We look for the biaxial strain in the (001) plane that brings the strain normal to the plane of Ba2TaFeO6 (P4/mmm) to -0.81 % (tolerance 0.20 %), calculating with PBEsol in VASP. Keep in mind that runs are restricted to -1.6, -0.8, +0.8 and +1.6 %.

Run one is at -1.6 % and yields 1.66 %. So far the result is too high. We know that a crystal that is stretched in a plane usually gets thinner across it. That points to -0.8 %, which gives 0.79 %. A straight line through the last two runs reaches the target at about +0.67 %. The nearest available setting is +0.8 %, which gives -0.76 %. This meets the target, and we stop.

For reference, the full set of runs in the order they were done:

| strain (%) | normal strain (%) |
|---|---|
| -1.6 | 1.66 |
| -0.8 | 0.79 |
| 0.8 | -0.76 |